The task is to find the biaxial strain in the (001) plane that gives SnPb3Te3S (P4/mmm) a density of 7.989 g/cm³, to within 0.020 g/cm³. The runs use LDA in CP2K. Calculations are available only at the following settings: -0.5, 0, +0.5 and +1 %.

A first calculation at 0 % yields 8.034 g/cm³. So far the result is too high. It is known that stretching a crystal usually lowers its density. The search therefore continues with +1 % and obtains 7.881 g/cm³. A straight line through the last two runs reaches the target at about +0.29 %. The nearest available setting is +0.5 %, which gives 7.956 g/cm³. Between the neighbouring settings 0 % and +0.5 % the result passes the target value of 7.989 g/cm³, but neither lies within the tolerance. The best available setting is +0.5 %, which gives 7.956 g/cm³. Interpolating linearly puts the target at about +0.29 %.